This part looks for the pressure that gives Ta2O5 (I4/mmm) a band gap of 1.575 eV, within 0.010 eV. All runs use LDA in SIESTA. We can only run the calculation at 0, 2.5, 5 and 10 GPa.

Our first run is at 0 GPa and gives 1.484 eV. A first run at the outermost setting gave a value that was too low. The only way to go from there is toward the other end, so we tried 5 GPa next and got 1.573 eV. This is close enough to the target of 1.575 eV, and the search ends after two runs.